Control of mean nearest-neighbour distance in SnPbO3 (cubic perovskite) by pressure

For SnPbO3 (cubic perovskite), the pressure is varied until the calculated mean nearest-neighbour distance equals 2.199 Å within 0.002 Å. All runs use revTPSS in VASP 6.6.1. Calculations are available only at the following settings: 0, 2, 4 and 8 GPa.

A first calculation at 0 GPa yields 2.208 Å.

With the result too high, the next setting is chosen on the side indicated by physics: pressure usually brings the atoms closer together. The run at 4 GPa returns 2.192 Å.

From a straight line through the previous two points, the target should be reached at roughly 2.3 GPa. The next run, at 2 GPa, gives 2.200 Å.

This satisfies the tolerance, and the search is concluded.